At which pressure does the lattice parameter a of CdZnS2 (P-4m2) come to 3.89 Å, to within 0.01 Å? This question is addressed through PET-MAD-S 1.6+D3(BJ) calculations carried out in UPET 0.3.1. Calculations can be carried out only at the following settings: 0, 0.5, 1 and 2 GPa.

The initial run was made at 0 GPa and produced 3.93 Å. Because pressure usually shortens the lattice parameters, a value that is too high indicates which side of the range to pursue. The run at 1 GPa was chosen on that basis and yields 3.91 Å.

A linear estimate from the last two results places the target at about 2.00 GPa. The run was made at 2 GPa, the closest setting available, and yielded 3.89 Å. The result is within the tolerance, so no further runs are required.